At which pressure does the lattice parameter a of Ge6Te2Se3S (C2/m) reach 17.416 Å, within 0.020 Å? We answer this with PBEsol calculations in CP2K 2026.2. Settings available for runs: 0, 1.5, 3 and 4.5 GPa. Intermediate values are not covered.

A first run at 0 GPa yields 17.612 Å. The current result is too high, and pressure usually shortens the lattice parameters. The search therefore moves to 1.5 GPa and obtains 17.472 Å. This moves toward the target without reaching it. Going on to 3 GPa gives 17.348 Å. Between 1.5 GPa and 3 GPa there is no further setting, and the target 17.416 Å lies between their results. Neither is within the tolerance. The closest result is 17.472 Å, from 1.5 GPa. Interpolating linearly, the target would be met at about 2.2 GPa.